Screening crystals of space group P-1 for a target Young's modulus

The target was a Young's modulus of 209.65 GPa, within 7.00 GPa, and the candidates were 13 crystals of space group P-1. I calculated them one at a time with MACE-MPA-0+D3(BJ) in MACE.

I started from the formation energy values that earlier calculations had produced for the candidates:

| candidate | formation energy (eV/atom) |
|---|---|
| Mg2ZnCdCl8 | −1.68 |
| Te3SeO12 | −0.87 |
| ZrTiCl8 | −1.88 |
| In2SeS | −0.55 |
| Na2ZnSnO4 | −1.86 |
| Ba2Sr2ZrHf3O12 | −3.58 |
| Sb2Te2Se | −0.19 |
| AsP2H5O10 | −1.69 |
| Al2Ge4O11 | −2.21 |
| In2Ge4O11 | −1.68 |
| In8SiGeO16 | −1.80 |
| HfSi2GeO8 | −2.78 |
| La4Sc3InO12 | −3.54 |

For crystals of space group P-1, a higher formation energy had mostly gone with a lower Young's modulus in earlier results. I chose candidates with that in mind.

1. I started with HfSi2GeO8, which gave 373.94 GPa.
2. That was too high, so I took a crystal with a higher formation energy next: Te3SeO12, with a formation energy of −0.87 eV/atom. It gave 210.44 GPa.

After two runs, Te3SeO12 gave 210.44 GPa, which was within tolerance.